### Tuning the band gap of ZnHgSeS (P3m1) by thickness of a film with (11-20) faces

Aim: the thickness of a film with (11-20) faces that brings the band gap of ZnHgSeS (P3m1) to 1.99 eV, within 0.05 eV. Method: RPBE in SIESTA. The crystal structures were relaxed beforehand with PBEsol. My calculations are restricted to the settings 4, 6.1, 8.1 and 10.1 Å, so I cannot evaluate any value in between.

My first calculation is at 8.1 Å, with a result of 1.70 eV.

With the value below the target and only one run done, I probe at 4 Å. The result is 2.35 eV.

Between 4 Å and 8.1 Å the target is crossed, so I choose 6.1 Å next. The result is 1.97 eV.

With this the target is met, and I close the search after three runs.